This search seeks the thickness of a hydrogen-capped film with (001) faces for which Sn (diamond) has an ionisation energy of 4.793 eV, with a tolerance of 0.020 eV. Each run is a PBEsol calculation performed in GPAW. Within this study, a crystal can be evaluated at 6.5, 9.8, 13.1 and 16.3 Å only.

The first run, at 6.5 Å, gives 5.037 eV. The first run used the extreme setting, and the value it gave is too high. Only settings on one side of the range remain, so 9.8 Å is tried next. It gives 4.787 eV. This is within the tolerance around the target, and no further runs are needed. The search required two runs in total.